# The maximum zone-centre phonon frequency without LO shift across crystals that contain aluminium and how to hit a target

Which of 13 crystals that contain aluminium has a maximum zone-centre phonon frequency without LO shift of 727 cm⁻¹, within 20 cm⁻¹? We calculate the maximum zone-centre phonon frequency without LO shift for one candidate at a time with SevenNet-0 in SevenNet.

Each candidate's mean nearest-neighbour distance has been calculated before, and the values are gathered here.

| candidate | structure | mean nearest-neighbour distance (Å) |
|---|---|---|
| VMnAlB2 | Amm2 | 2.02 |
| TiAl | P4/mmm | 2.83 |
| TaAl12 | Im-3 | 2.77 |
| NbAlO4 | Pbcn | 1.90 |
| Al4CoNiPt2 | Pm | 2.48 |
| LaDyAl2O6 | R32 | 2.00 |
| Al2TeC | R3m | 2.13 |
| BaHfAl2O6 | I-42m | 2.04 |
| Al6Sb5As | P3m1 | 2.63 |
| YAlIn2N4 | Cmmm | 2.24 |
| TaAlCoIr | P4mm | 2.54 |
| LaAl2Bi5O12 | Cm | 2.03 |
| Al2Co5 | R-3m | 2.43 |

The choice is guided by earlier results for crystals that contain aluminium: those whose mean nearest-neighbour distance is larger mostly have a maximum zone-centre phonon frequency without LO shift that is lower. The search opens with TiAl, and its maximum zone-centre phonon frequency without LO shift is 256 cm⁻¹. The last result is too low, which points to a crystal with a smaller mean nearest-neighbour distance. For Al2TeC, with 2.13 Å, we get 672 cm⁻¹. A linear estimate through the two most recent results gives a mean nearest-neighbour distance of about 2.04 Å. Of the candidates still available, BaHfAl2O6 lies nearest at 2.04 Å, and its result is 687 cm⁻¹. Too low, so a smaller mean nearest-neighbour distance is called for. The next choice is VMnAlB2, at 2.02 Å, and it yields 776 cm⁻¹. The last result is too high, which points to a crystal with a larger mean nearest-neighbour distance. For LaAl2Bi5O12, with 2.03 Å, we get 714 cm⁻¹. So this crystal is the one sought, found in five runs.